### Pressure as a handle on the volume per atom of K3IO (Pm-3m)

I looked for the pressure that brings the volume per atom of K3IO (Pm-3m) to 24.097 Å³, within 0.300 Å³, using PET-OMAD-S in UPET. The calculations can only be done at 0, 2, 4 and 6 GPa. Any answer has to come from that set.

At 0 GPa, the first calculation comes out at 29.135 Å³. The current value is too high, and pressure lowers the volume per atom. That makes 4 GPa the sensible next step. It gave 25.225 Å³.

Going by a straight line through the previous two points, the target should be near 5.2 GPa. At 6 GPa, the nearest setting on offer, the result is 24.018 Å³. Good enough, as it's inside the tolerance, and the search ends there.